The task is set for ZnGeAs2 (I-42d). At which strain along [001] under uniaxial stress does its volume per atom come to 23.593 Å³, within 0.007 Å³? Calculations with PET-OMat-S in UPET 0.3.1 are used to answer this. No settings other than 0, +0.5, +1 and +1.5 % can be used for the runs.

At 0 %, a first value of 23.552 Å³ is obtained.

The present value is too low. The side to search is set by a known relation: stretching a crystal usually gives it more volume. Accordingly +0.5 % is used. It yields 23.597 Å³.

This is within the tolerance, and the search ends.